## Locating the pressure at which TiSi2 (Fddd) attains a given Debye temperature

Using PET-OMAD-S in UPET, we determined the pressure required for the Debye temperature of TiSi2 (Fddd) to equal 715.15 K within 3.00 K. Runs are available at 0, 4, 8 and 12 GPa and at no other settings.

At 0 GPa, the initial run gave a value of 677.00 K. The result at the limiting setting was too low, which left a single direction open for the search. The value obtained with 4 GPa was 696.24 K.

The last two results, joined by a straight line, point to about 7.9 GPa. A calculation at the nearest available setting, 8 GPa, gave 714.32 K. With this value inside the tolerance, the search was concluded.